Searching among crystals that contain niobium for a given density of states near the Fermi level

The goal is a density of states near the Fermi level of 0.17 states/eV per atom, to within 0.03 states/eV per atom, among 14 crystals that contain niobium. Candidates are calculated one after another with r2SCAN in VASP. For every candidate, the mean nearest-neighbour distance is already available from previous calculations and is listed below.

| candidate | mean nearest-neighbour distance (Å) |
|---|---|
| NbRe2 (CdI2 type) | 2.707 |
| NbRu6Mo (P4/mmm) | 2.700 |
| HfNb2CrC4 (R3m) | 2.205 |
| NbMoSi2Ge2 (F222) | 2.558 |
| Hf2TaNbN4 (P-6m2) | 2.221 |
| Nb2V2CN3 (Imm2) | 2.117 |
| ZrTi2NbSi4 (Pmm2) | 2.616 |
| NbAlNiRu (P4mm) | 2.574 |
| TaNb2N3 (I4/mmm) | 2.162 |
| Nb3Pd4 (I4/mmm) | 2.723 |
| ScNbB4 (P6/mmm) | 2.019 |
| KSrNb2O6 (P4/mmm) | 2.171 |
| ZrNbPb2O6 (P4mm) | 2.089 |
| KNbCdWO6 (F-43m) | 2.130 |

Earlier results for crystals that contain niobium show that those with a larger mean nearest-neighbour distance mostly have a higher density of states near the Fermi level. This guides the choice of candidates.

We start with Nb3Pd4 and obtain 0.74 states/eV per atom.

The result is above the target. We move to a smaller mean nearest-neighbour distance and take KNbCdWO6 (2.130 Å), which gives 0.29 states/eV per atom.

Above the target. Next is ScNbB4, whose mean nearest-neighbour distance is smaller at 2.019 Å, with a result of 0.16 states/eV per atom.

That is the crystal sought. Search complete after three runs.